**Searching films with (11-20) faces for a given electron affinity**

We seek, among 9 films with (11-20) faces, one with an electron affinity of 4.580 eV (tolerance 0.040 eV). Candidates are calculated one by one with LDA in CP2K 2026.2. Earlier calculations give the band gap of each candidate, listed below.

| candidate | crystal structure | film | band gap (eV) |
|---|---|---|---|
| Al2PN(11-20) | P3m1 | 6.9 Å | 1.57 |
| SiGe2Pb(11-20) | P3m1 | 4.2 Å | 0.39 |
| AgBr(11-20) | wurtzite | 8.7 Å | 1.55 |
| Hg2TeS(11-20) | R3m | 8.8 Å | 0.69 |
| Ga2AsP(11-20) | R3m | 3.9 Å | 1.61 |
| Zn5Cd3Sn2O10(11-20) | – | 8 Å, Sn at the surface | 1.34 |
| LaCuO2(11-20) | R-3m | 5.8 Å | 1.62 |
| AlGaSbAs(11-20) | P3m1 | 6.2 Å | 0.42 |
| ZnHgSe2(11-20) | R3m | 6.2 Å | 1.20 |

Among films with (11-20) faces, a larger band gap has mostly gone with a smaller electron affinity in earlier results, and we use this to choose. Starting with Al2PN(11-20), the calculated electron affinity is 3.828 eV. The value is too low. Moving to a smaller band gap, Zn5Cd3Sn2O10(11-20) (1.34 eV) gives 4.287 eV. A straight line through the last two results puts the target at a band gap of about 1.19 eV. Of those left, ZnHgSe2(11-20) is nearest (1.20 eV) and gives 4.359 eV. The linear estimate for the band gap is about 0.77 eV. The nearest candidate left is Hg2TeS(11-20) (0.69 eV), giving 4.562 eV. That is close enough to the target, so this crystal is the answer.